Out of 10 crystals of space group F-43m, which has a minimum direct gap of 1.1 eV, within 0.2 eV? I computed candidates one after another with HSE06 in the unnamed plane-wave code. Geometries come from an earlier relaxation with PBE. Known mean atomic mass of each candidate:

| candidate | mean atomic mass (u) |
|---|---|
| SrLaAgTeO6 | 56 |
| KSrLaTeO6 | 49 |
| BeSO4 | 18 |
| BaSrHfTiO6 | 55 |
| BaHfTiSnO6 | 58 |
| HgSO4 | 49 |
| BaCaHfTiO6 | 50 |
| CaSO4 | 23 |
| NaSrLaTeO6 | 47 |
| ReTeS | 115 |

For crystals of space group F-43m, previous calculations show mean atomic mass and minimum direct gap mostly moving in opposite directions: a higher mean atomic mass, a smaller minimum direct gap. The choice follows from that. First up: NaSrLaTeO6, giving 5.1 eV. Since the value is too high, the next candidate is ReTeS, whose mean atomic mass is higher (115 u). Result: 1.1 eV. This crystal fits, so the search stops.